TaW (Cmmm): biaxial strain in the (100) plane for a specified Fermi velocity

At which biaxial strain in the (100) plane does TaW (Cmmm) have a Fermi velocity of 7.02 ×10⁵ m/s, within 0.06 ×10⁵ m/s? This is determined with r2SCAN calculations in GPAW 26.7.0. All structures had been relaxed with PBEsol before these calculations. Only the following settings are available for runs: -3.6, -2.4, -1.2 and 0 %.

Run 1 is at 0 %: 6.61 ×10⁵ m/s. The opening run at the end of the available range fell short of the target. With one side excluded, -1.2 % is tried next. It gives 6.85 ×10⁵ m/s.

From a straight line through the last two points, the target lies near -2.1 %. At -2.4 %, the nearest setting, the result is 7.13 ×10⁵ m/s. Look at -2.4 % and -1.2 %. No other setting lies between them. The target of 7.02 ×10⁵ m/s falls between their results. But both results miss the tolerance. So the search ends with -2.4 % as the closest, at 7.13 ×10⁵ m/s. Drawing a straight line between the two results gives about -1.9 %.